The aim was to find the pressure at which the lattice parameter a of Ba2NbBiO6 (P4/mmm) reached 4.347 Å, within 0.008 Å. This was determined by calculations with PW91 in SIESTA 5.4.2. Only the settings 0, 4, 8, 12 and 16 GPa were open to calculation.

The run at 8 GPa came first and gave 4.264 Å. 4 GPa was tried next and gave 4.303 Å. It had been chosen because the value was too low and because pressure usually shortens the lattice parameters.

From the last two runs, a linear estimate placed the target at roughly -0.5 GPa. The nearest setting available was 0 GPa, which gave 4.351 Å. This lay within the tolerance, and no further settings were tried.